We look for a static permittivity of 13.04, within 0.50, among 10 crystals of four elements. Each candidate is calculated separately. The method is PBE+D3(BJ), the unnamed program. We already have the band gap for all candidates from earlier calculations. They are listed below.

\begin{tabular}{lrr}
\hline
candidate & structure & band gap (eV) \\
\hline
BiSbS2I2 & Pmn2\_1 & 1.573 \\
Li3AlGa2S6 & C2 & 1.662 \\
Zr3HfP4I4 & P3m1 & 1.436 \\
Mg2ZnSi3N6 & Cm & 1.325 \\
Mg2ZnCdCl8 & P-1 & 4.143 \\
WMo3Se3S5 & Pm & 0.741 \\
ZrHf3P4I4 & P3m1 & 1.460 \\
Al2PBrCl2 & P2/m & 1.925 \\
Li3Al2GaS6 & C2 & 1.983 \\
ZrHfP2I2 & Pm & 1.427 \\
\hline
\end{tabular}

Among crystals of four elements, a larger band gap mostly goes with a lower static permittivity. Earlier results show this. It guides our choice. Our first choice is Mg2ZnSi3N6. The calculated static permittivity is 9.65. The result is too low. A crystal with a smaller band gap should help. We choose WMo3Se3S5, at 0.741 eV, and get 13.26. So this is the crystal we were looking for.